Using MACE-MPA-0 in MACE 0.3.16, we look for the biaxial strain in the (001) plane at which the volume per atom of Mg2TiSn3O10 (Cm) equals 13.419 Å³ to within 0.020 Å³. Keep in mind that calculations are available only at 0, +0.75, +1.5 and +2.25 %, so the answer has to be one of these settings.

A first run at 0 % gives 13.016 Å³. So far the result is too low. Recall that stretching a crystal usually gives it more volume. Following that, we try +1.5 % next and obtain 13.276 Å³. From the last two runs, a linear estimate gives roughly +2.33 %. The closest available choice is +2.25 %, where we find 13.410 Å³. This is within the tolerance, so the search stops here.